## Screening crystals that contain strontium by formation energy

I searched 10 crystals that contain strontium for a formation energy of -0.610 eV/atom, allowing 0.100 eV/atom. The calculations were made with MACE-MPA-0 in MACE 0.3.16, one candidate after another.

The following table gives the mean nearest-neighbour distance of the candidates, taken from earlier calculations.

```
candidate            mean nearest-neighbour distance (Å)
SrGeSe3 (R32)                                     2.7109
Sr2NbAlO6 (I4/m)                                  2.0948
Sr3Zr3In2C2 (P-4m2)                               2.5945
SrInSn (P6_3/mmc)                                 3.0816
Sr2ZrSnO6 (P4/mbm)                                2.1940
K2SrTa2O7 (I4/mmm)                                2.1706
SrCaCu3O5 (Imm2)                                  2.0649
BaSrSnPbO6 (F-43m)                                2.2631
SrAl2SnO6 (P-3m1)                                 1.9357
SrTi2PbO6 (I-42m)                                 2.1276
```

The search was guided by a trend seen in earlier results for crystals that contain strontium, namely that a larger mean nearest-neighbour distance mostly comes with a higher formation energy.

For Sr2ZrSnO6, the first candidate, the result was -2.887 eV/atom.

Since this falls short of the target, I turned to a crystal with a larger mean nearest-neighbour distance, namely SrInSn (3.0816 Å), and obtained -0.516 eV/atom.

That result identifies the crystal I was looking for, and no further candidates were examined.